Tuning the mean nearest-neighbour distance of PtSe2 (CdI2 type) through the share of Se replaced by Te

At which share of Se replaced by Te does the mean nearest-neighbour distance of PtSe2 (CdI2 type) reach 2.645 Å, within 0.009 Å? Calculations with PBE+D3(BJ) in VASP are used to find out. The accessible settings are limited to 0, 16.7, 50, 83.3 and 100 %.

Starting at 16.7 %, the calculation returns 2.546 Å. The value is below the target, but the direction of change is not yet known. At 0 %, a second run gives 2.526 Å. By a linear estimate from the two most recent runs, the target lies at about 99 %. At 100 %, the nearest available setting, the result is 2.705 Å. The target is bracketed by the runs at 16.7 % and 100 %. The run at 83.3 %, which lies between them, gives 2.647 Å. The target was 2.645 Å. This result is within the tolerance, so no further run is needed.

The runs described above are listed below in the order in which they were made.

| share replaced (%) | mean nearest-neighbour distance (Å) |
|---|---|
| 16.7 | 2.546 |
| 0 | 2.526 |
| 100 | 2.705 |
| 83.3 | 2.647 |